**Maximum atomic spin moment across films that contain gadolinium: locating a target value**

The candidates are 10 films that contain gadolinium, and the target is a maximum atomic spin moment of 6.899 μB, within 0.007 μB. Calculations with r2SCAN in the unnamed plane-wave code treat them one at a time. For each candidate, the mean nearest-neighbour distance is known from earlier calculations and appears in the following table.

| candidate | crystal structure | film | mean nearest-neighbour distance (Å) |
|---|---|---|---|
| LaGdO3(11-20) | – | 7 Å, La at the surface | 2.279 |
| GdScPt6(111) | – | 9 Å, Sc at the surface | 2.813 |
| GdPt3(111) | Cu3Au type | 7.1 Å | 2.869 |
| GdScO3(11-20) | – | 7 Å, Sc at the surface | 2.061 |
| GdGaO3(11-20) | – | 7 Å, Ga at the surface | 1.917 |
| LaGdPt6(111) | – | 9 Å, La at the surface | 2.845 |
| GdZrPt6(111) | – | 9 Å, Zr at the surface | 2.798 |
| GdNbO4(101) | I4_1/a | 14.2 Å | 1.942 |
| Gd2O3(11-20) | – | 7 Å, Gd at the surface | 2.203 |
| GdYGe2(010) | Amm2 | 4.3 Å | 2.732 |

Within films that contain gadolinium, those with a larger mean nearest-neighbour distance have mostly shown a larger maximum atomic spin moment in earlier results, and the selection follows this rule. Calculation starts with GdScPt6(111), whose maximum atomic spin moment comes out at 6.984 μB. A value that is too high calls for a smaller mean nearest-neighbour distance, so GdYGe2(010), whose mean nearest-neighbour distance is 2.732 Å, is calculated next, giving 7.277 μB. GdYGe2(010) does not follow the rule of thumb, since its result lies further from the target. Factors besides the mean nearest-neighbour distance play a part, and the search continues. With the result above the target, the search moves to a smaller mean nearest-neighbour distance and takes GdGaO3(11-20) (1.917 Å), which gives 6.852 μB. From a linear estimate, the target should correspond to a mean nearest-neighbour distance of about 2.007 Å. Next is GdScO3(11-20), whose mean nearest-neighbour distance of 2.061 Å is nearest to that, giving 6.881 μB. Following a straight line through the two latest results, the target lies at a mean nearest-neighbour distance near 2.150 Å, so Gd2O3(11-20) (2.203 Å), the nearest remaining candidate, is tried and gives 6.897 μB. This crystal meets the target of 6.899 μB, so the search ends after five runs.